Out of 10 crystals of space group R3, one is sought whose minimum optical phonon frequency equals 145.7 cm⁻¹ within 4.0 cm⁻¹. The minimum optical phonon frequency is computed candidate by candidate with SevenNet-0 in SevenNet 0.13.0. The table below lists the candidates together with their mean atomic mass, which is already known.

```
candidate   mean atomic mass (u)
HfCd2SnO6                   61.8
Ti2GaCuO6                   32.5
Hf3Ge3N8                    61.8
Co8Si3Ge5                   57.4
Li2TaNbSe6                  76.2
ScAl2RuO6                   29.6
ScTiAl2O6                   24.3
V3AlO6                      27.6
GaInSn2O6                   51.8
Ga5InAs6                    76.1
```

Earlier work on crystals of space group R3 links the mean atomic mass to the minimum optical phonon frequency inversely. Where the mean atomic mass is higher, the minimum optical phonon frequency mostly falls. This guides the selection.

Ti2GaCuO6 is calculated first. The result is 80.2 cm⁻¹. The target lies above this value. The next crystal should have a lower mean atomic mass, and ScTiAl2O6, at 24.3 u, is chosen. Its result is 200.8 cm⁻¹. Drawing a straight line through the two latest results gives a mean atomic mass of roughly 28.0 u. Among those left, V3AlO6 lies nearest, at 27.6 u. It yields 146.5 cm⁻¹. With this result the sought crystal is found. The search is complete.